Target: a density of 4.799 g/cm³ for GaCuSeS (P3m1), within 0.004 g/cm³. To get there, the biaxial strain in the (11-20) plane is changed and each run is calculated in UPET with PET-OMat-S. The available settings are -1, -0.5, 0, +0.5 and +1 %, and no others can be run.

First run at 0 %: 4.764 g/cm³.

Stretching a crystal usually lowers its density. With the value too low, that points to −1 % as the next setting. Result: 4.807 g/cm³.

Results at −1 % and 0 % lie on either side of the target. Next, −0.5 %: 4.786 g/cm³.

Neither −1 % nor −0.5 % comes within the tolerance, though 4.799 g/cm³ lies between their results and no setting lies between them. Nearest: −1 %, with 4.807 g/cm³. Drawing a straight line between the results gives about −0.81 %.